Target mean nearest-neighbour distance of K2ZrZnO4 (F-43m) and the corresponding pressure

This memo sets out a search for the pressure giving K2ZrZnO4 (F-43m) a mean nearest-neighbour distance of 2.3833 Å within 0.0040 Å, using PBE calculations in VASP 6.6.1. For this study, calculations are possible at 0, 1.5, 3 and 6 GPa and at no other setting.

The initial run was made at 3 GPa and gave 2.3407 Å. The result stands too low, and pressure usually brings the atoms closer together. On that basis 1.5 GPa is chosen next and gives 2.3595 Å. A straight line through the last two runs suggests −0.4 GPa. The nearest setting that can be used is 0 GPa, giving 2.3807 Å. That is within tolerance. The required setting is 0 GPa, giving 2.3807 Å against a target of 2.3833 Å, found in three runs.